# The density of Al2GaInSb4 (P3m1) as a function of biaxial strain in the (0001) plane: locating the target

For Al2GaInSb4 (P3m1), we are looking for the biaxial strain in the (0001) plane that gives a density of 5.027 g/cm³ within 0.010 g/cm³. Each run is a PBEsol calculation in VASP. The available settings are -3, -2, -1 and 0 %, and nothing in between can be run.

We started at 0 % and got 4.948 g/cm³.

Our current value is too low, and stretching a crystal usually lowers its density. That tells us which side to search, so the next setting was -2 %, giving 5.103 g/cm³.

The linear estimate from the two most recent runs is about -1.0 %, so we went to the nearest available setting, -1 %. That gives 5.025 g/cm³.

This is close enough to the target of 5.027 g/cm³, and we stop after three runs.